The target is a density of 5.428 g/cm³ for BaCaZr2O6 (P4/mmm), with a tolerance of 0.020 g/cm³. Runs with rigid-ion Morse in LAMMPS are made at different values of the pressure until it is met. No settings other than 0, 3, 6 and 12 GPa can be run.

The search begins at 0 GPa, which yields 5.259 g/cm³. So far the value is too low. The relevant fact is that pressure raises the density. Accordingly, 6 GPa is tried next. Its result is 5.422 g/cm³. With this value the target is reached within the tolerance. The search is complete.